At which strain along [110] under uniaxial stress does Fe3Pt (Cu3Au type) reach a Fermi velocity of 3.421 ×10⁵ m/s, to within 0.020 ×10⁵ m/s? This is settled by PBEsol calculations run in SIESTA. Before these calculations, all crystal structures had been relaxed with r2SCAN. Of all possible settings, only 0, +1.5, +3 and +4.5 % can be used in a run.

First run at 0 %: 3.087 ×10⁵ m/s. Undershoot on run one, taken at the limit of the settings. Moving inward to +1.5 %, the value is 3.317 ×10⁵ m/s. That step went the right way but not far enough, so the next run goes further, to +3 %. It gives 3.359 ×10⁵ m/s. The target should fall at about +5.2 %, going by a straight line through the last two runs. +4.5 % is the nearest available choice and gives 3.421 ×10⁵ m/s. Close enough to 3.421 ×10⁵ m/s. Done after four runs.

Every run mentioned above appears in the table below, in run order.

| strain (%) | mean Fermi velocity (×10⁵ m/s) |
|---|---|
| 0 | 3.087 |
| 1.5 | 3.317 |
| 3 | 3.359 |
| 4.5 | 3.421 |